**Finding the pressure that gives Si2GeSnO8 (Cmmm) a wanted change in volume per atom**

The question here concerns Si2GeSnO8 (Cmmm): what pressure brings its change in volume per atom to -7.05 %, give or take 0.20 %? Calculations with MACE-MPA-0, carried out in MACE 0.3.16, provide the answer. In answering it, we can draw only on calculations at 5, 10, 15 and 20 GPa, the settings at which runs are possible.

Starting at 5 GPa, we obtain -2.06 %.
The first run already used a setting at one end of the available range, and its value came out too high. Only settings on one side of it are therefore left to try, so the search moves on to 10 GPa, which gives -3.88 %.
Drawing a straight line through the two latest results, we expect the target near 18.7 GPa. We therefore run at 20 GPa, the closest setting available, and obtain -7.01 %.
That is within the tolerance around the target of -7.05 %, which brings the search to an end.